Which of the 8 crystals of space group P4/mmm reaches a density of 8.8 g/cm³, within 0.2 g/cm³? To answer this, PBE calculations in Quantum ESPRESSO are run for one candidate at a time.

Already known for all candidates, the mean atomic mass is listed below.

```
candidate  mean atomic mass (u)
FeAuPd6                   111.4
HfSnPb2O6                  80.8
Cs3Na2Cl5                  62.2
LiInS                      51.3
BaHfZn2                   111.6
ZrHfPb2O6                  78.0
Al2RhMo                    63.2
Sr2RuSnO6                  49.1
```

Guiding the choice is a trend seen in earlier results for crystals of space group P4/mmm, where a higher mean atomic mass mostly goes with a higher density. Starting with FeAuPd6, the calculation gives 12.0 g/cm³. The value lies above the target, so the search turns to a lower mean atomic mass and takes HfSnPb2O6, at 80.8 u. This gives 9.5 g/cm³. The last two results, joined by a straight line, point to a mean atomic mass near 72.2 u. Next is ZrHfPb2O6, whose mean atomic mass of 78.0 u is closest, and it gives 8.9 g/cm³. Its value matches the target of 8.8 g/cm³ within the tolerance, so the search ends here.